Which of 13 crystals that contain oxygen has a mean nearest-neighbour distance of 2.0180 Å, within 0.0200 Å? The mean nearest-neighbour distance is calculated for one candidate at a time with r2SCAN+rVV10 in the unnamed code. The mean atomic mass of each candidate is already known and is listed below.

\begin{tabular}{lrr}
\hline
candidate & structure & mean atomic mass (u) \\
\hline
PbSeO3 & P2\_1/m & 66.83 \\
Ba2ScTaO6 & Fm-3m & 59.66 \\
SrTa2O6 & P-31m & 60.61 \\
Sn3PbO4 & I4mm & 78.42 \\
Li2Nb4O11 & C2/m & 33.03 \\
LuVO4 & I4\_1/amd & 48.32 \\
MgSiGe2O5 & P3m1 & 30.85 \\
Ba6GaBiO2 & P4/mmm & 113.47 \\
HfWO5 & Pm & 63.19 \\
Be4Te3O & P-43m & 54.36 \\
BiFeO3 & R3c & 62.56 \\
NiCu3O4 & Fmmm & 39.17 \\
ZnCdO2 & P-4m2 & 52.45 \\
\hline
\end{tabular}

The selection is guided by a trend seen in earlier results for crystals that contain oxygen: those with a higher mean atomic mass tend to have a larger mean nearest-neighbour distance. The first candidate is Ba6GaBiO2, with a mean nearest-neighbour distance of 2.9176 Å. The result is too high, so a crystal with a lower mean atomic mass is taken next: LuVO4, with a mean atomic mass of 48.32 u. It gives 1.7920 Å. A straight line through the last two results puts the target at a mean atomic mass of about 61.40 u. Of the remaining candidates, SrTa2O6 comes closest (60.61 u), and it gives 2.0466 Å. The straight line through the two most recent results reaches the target near a mean atomic mass of 59.23 u. Ba2ScTaO6, with 59.66 u, is the closest candidate left. Its result is 2.1880 Å. The result for Ba2ScTaO6 moved away from the target, contrary to the rule of thumb, so mean atomic mass is not all that matters. The search continues. Being too high, the last result points to a lower mean atomic mass. ZnCdO2, with 52.45 u, is calculated next and gives 2.0274 Å. This crystal therefore meets the requirement, and the search concludes after five runs.